For ZrS2 (CdI2 type), the strain along [0001] under uniaxial stress required to bring the volume per atom to 22.446 Å³, within 0.020 Å³, was established by a series of r2SCAN+D3(BJ) calculations with VASP 6.6.1. The search is limited to the values -1.5, -1, -0.5 and 0 %, at which calculations can be performed.

A value of 22.691 Å³ resulted from the initial run at 0 %. The value obtained so far was too high. Since stretching a crystal usually gives it more volume, the search moved to -1 %, which gave 22.493 Å³. A further step in the same direction was taken to -1.5 %, because the previous one had fallen short. This gave 22.393 Å³. The target of 22.446 Å³ falls between the results obtained with -1.5 % and -1 %, which are neighbouring settings, yet neither result lies within the tolerance. The nearer value, 22.493 Å³, corresponds to -1 %. An estimate of approximately -1.23 % is obtained by linear interpolation.